Goal: an electron affinity of 5.45 eV for ZrSn2S6 (single layer), within 0.01 eV, set by biaxial strain in its plane. All runs are HSE06@PBE calculations in GPAW. The calculations used structures previously relaxed with PBE. The answer must come from runs at -1, -0.5, 0, +0.5 and +1 %, since these are the only settings that can be computed.

At 0 %, the result is 5.40 eV. The result falls short of the target. A second run at -0.5 %, to find the direction, gives 5.37 eV. A linear estimate from the last two runs puts the target at about +0.83 %. The run at +1 %, the closest setting, gives 5.45 eV. That meets the target within the tolerance. The search stops here after three runs.